### Setting the density of Mn3Co2Ni7 (P2/m) by varying the biaxial strain in the (001) plane

In this section I look for the biaxial strain in the (001) plane that brings the density of Mn3Co2Ni7 (P2/m) to 8.932 g/cm³, within 0.020 g/cm³, with calculations done in the unnamed plane-wave code at the PBEsol level. Only the settings -1.6, -0.8, 0, +0.8 and +1.6 % were available for the runs.

I started with a run at 0 %, which gives 9.031 g/cm³. Physics gives a clear hint here: stretching a crystal usually lowers its density. With the value too high, the next setting to try was +1.6 %, and it produced 8.827 g/cm³. A straight line through the last two runs reaches the target at about +0.78 %, so the next run was made at the nearest available setting, +0.8 %, which gives 8.931 g/cm³. That is within the tolerance, so this run concluded the search.